Using VASP with PBE, density is calculated candidate by candidate to find which of 14 crystals that contain ruthenium reaches 9.539 g/cm³ within 0.300 g/cm³. Below, the candidates are listed with their known mean atomic mass.

| candidate | mean atomic mass (u) |
|---|---|
| NiIrRu2 (P3m1) | 113 |
| CoNiRu (P3m1) | 73 |
| Sr2RuSnO6 (C2/m) | 49 |
| VRuN2 (P4/mmm) | 45 |
| Zr3CoRuWSi3 (Pm) | 78 |
| AlAgPtRu (F-43m) | 108 |
| Ti2TaAlRu4 (P4/mmm) | 88 |
| RuWN2 (P4/mmm) | 78 |
| Hf2NiRu (Immm) | 129 |
| Al2CoRu (P4mm) | 53 |
| Ta3Co5Rh2Ru2 (Pmm2) | 104 |
| NiIrRu2Si8 (R3m) | 56 |
| NiCu2Ru (I4/mmm) | 72 |
| NbMnRu2 (Heusler) | 87 |

For crystals that contain ruthenium, earlier results show that a higher mean atomic mass mostly goes with a higher density. This trend guides the choice of the next candidate.

For Ta3Co5Rh2Ru2, the first candidate, the calculated density is 12.954 g/cm³. Since the value is too high, CoNiRu is tried next, having a lower mean atomic mass of 73 u. It yields 10.042 g/cm³. Next comes NiCu2Ru, whose mean atomic mass of 72 u is closest to the linear estimate of 68 u. Its result is 9.637 g/cm³. This crystal is the one sought, and the search ends after three runs.